## Locating the biaxial strain in the (010) plane at which GaInSbAs (Pmm2) reaches a set mean nearest-neighbour distance

We want the biaxial strain in the (010) plane at which GaInSbAs (Pmm2) has a mean nearest-neighbour distance of 2.591 Å, to within 0.002 Å. The runs use PBEsol in VASP. The available settings are -1.5, -0.75, 0, +0.75 and +1.5 %. There are no runs at any other setting.

We start at 0 %. That gives 2.582 Å. We know that stretching a crystal usually moves its atoms apart. With the current value too low, that points to +1.5 %, and the run there gives 2.602 Å.

A straight line through the last two runs reaches the target at about +0.68 %. The nearest available setting is +0.75 %, which gives 2.592 Å. That is close enough to 2.591 Å, within the tolerance, so the search ends after three runs.

All runs so far, in the sequence in which they were made, are collected below.

```
strain (%)  mean nearest-neighbour distance (Å)
0                                         2.582
1.5                                       2.602
0.75                                      2.592
```